Using LAMMPS 22 Jul 2025 with Stillinger-Weber, we search for the biaxial strain in the (001) plane that gives Zn5HgSe2S4 (Cm) a density of 5.12 g/cm³, accepting any result within 0.01 g/cm³ of this value. Runs are available at 0, +0.5, +1 and +1.5 % and at no other setting.

A first calculation at +0.5 % gives a value of 5.15 g/cm³.

As the current result is too high and stretching a crystal usually lowers its density, the search continues on the side this indicates, with +1 %. That run gives 5.12 g/cm³. With 5.12 g/cm³ at +1 %, the target of 5.12 g/cm³ is met, and the search ends after two runs.